Among 14 crystals of space group P4/mmm that contain silicon, I look for a longitudinal speed of sound of 5.59 km/s within 0.10 km/s. Each candidate is calculated in turn with r2SCAN in VASP 6.6.1.

Below, the candidates are listed with their mean atomic mass, which is already known.

```
candidate  mean atomic mass (u)
NiSi                       43.4
CoSiGe                     53.2
ZrTaSi2                    82.1
HfTaSi2                   103.9
CdCo2Si                    64.6
TiTaSi2                    71.2
Ba6SiGeO2                  95.7
NiIrSi4                    60.5
Sr6SiGeO2                  65.8
TaNbSi2                    82.5
Ca6SiGeO2                  37.3
MnSi2                      37.0
ZrSiCN                     36.3
Mg4SiGe                    33.0
```

For crystals of space group P4/mmm that contain silicon, earlier results indicate that the longitudinal speed of sound is mostly lower where the mean atomic mass is higher. This guides my choice.

I begin with CdCo2Si and find a longitudinal speed of sound of 5.83 km/s. The result exceeds the target. I therefore choose TiTaSi2, whose mean atomic mass is higher at 71.2 u, and obtain 5.55 km/s. TiTaSi2 meets the target with 5.55 km/s, reached after two runs.